Finding the right thickness of a film with (001) faces for a target band gap of ZrO2 (I4_1/amd)

Using PBEsol in Quantum ESPRESSO, we search for the thickness of a film with (001) faces that gives ZrO2 (I4_1/amd) a band gap of 3.29 eV, within a tolerance of 0.02 eV. Calculations can be done at 5.3, 8, 10.7 and 13.3 Å and at no other settings.

A first run at 10.7 Å comes out at 3.17 eV.

This lies below the target. To see which way the value moves, we run at 13.3 Å as well and get 3.11 eV.

That step went the wrong way, so we try 8 Å, on the other side. It gives 3.28 eV.

That is within the tolerance, so the search ends here after three runs.